A worked example: the density of RhTe2 (CdI2 type) as a function of the biaxial strain in the (0001) plane

Here we want to know what biaxial strain in the (0001) plane brings the density of RhTe2 (CdI2 type) to 8.40 g/cm³, within a tolerance of 0.02 g/cm³. Each step is a calculation with PBEsol using the unnamed code. For this question, the allowed settings are -2.4, -1.2, 0, +1.2 and +2.4 %. A run at any other setting is not possible.

Starting at 0 %, the result is 8.49 g/cm³. So far the value is too high. Since stretching a crystal usually lowers its density, the next setting should lie on the side this points to, so we try +1.2 %. It gives 8.39 g/cm³.

At +1.2 % the result of 8.39 g/cm³ meets the target, and the search ends after two runs. For a finer answer, interpolation between the runs puts exactly 8.40 g/cm³ at roughly +1.08 %.